Protocol: selecting one of the crystals of space group R-3m by its net spin moment per atom

The question is which of 8 crystals of space group R-3m has a net spin moment per atom of 5.1 μB, within 0.1 μB. I calculate the net spin moment per atom for one candidate at a time with PBEsol+SOC in VASP. I took the crystal structures from a previous relaxation with PBEsol.

For each candidate the density of states near the Fermi level is available from earlier calculations and is listed here.

| candidate | DOS within 0.2 eV of the Fermi level (states/eV per atom) |
|---|---|
| Gd2C | 0.70 |
| CoAg | 1.15 |
| CoW | 1.12 |
| Ga2Fe4Co | 0.80 |
| NiAu | 1.30 |
| CoPd | 1.09 |
| In2Fe4Co | 0.66 |
| MnFe | 1.60 |

Guide for the search: among crystals of space group R-3m, earlier results show that a higher density of states near the Fermi level mostly comes with a smaller net spin moment per atom. For the first candidate, CoAg, the result is 0.9 μB. With the result below the target, I go to a lower density of states near the Fermi level and calculate Gd2C (0.70 states/eV per atom). It gives 5.1 μB. This is the crystal sought. The search is complete.